This part searches for a value of the biaxial strain in the (0001) plane that brings the maximum zone-centre phonon frequency without LO shift of Si3Ge2Sn (P3m1) to 415 cm⁻¹. Results within 2 cm⁻¹ count as a match. The method is PBEsol, and the program is GPAW 26.7.0. The set of possible settings is 0, +1.2, +2.4 and +3.6 %, and no others can be run.

The first calculation is at 0 %. The result is 443 cm⁻¹.

A value above the target at the end of the range leaves only one direction open. The run with +2.4 % comes next and gives 415 cm⁻¹.

This result is within the tolerance of the target. The search ends here.